For ZrHfTiN3 (P3m1), find the biaxial strain in the (0001) plane that gives a mean nearest-neighbour distance of 2.179 Å, to within 0.002 Å. You compute each setting with PBEsol in VASP 6.6.1. Only the settings -2.4, -1.2, 0, +1.2 and +2.4 % are available for runs.

The first run, at 0 %, gives 2.191 Å. So far the result is too high. We know that stretching a crystal usually moves its atoms apart. This tells us which side to search, and the next run uses −1.2 %, which gives 2.180 Å. The value is within the tolerance, and the search ends after two runs.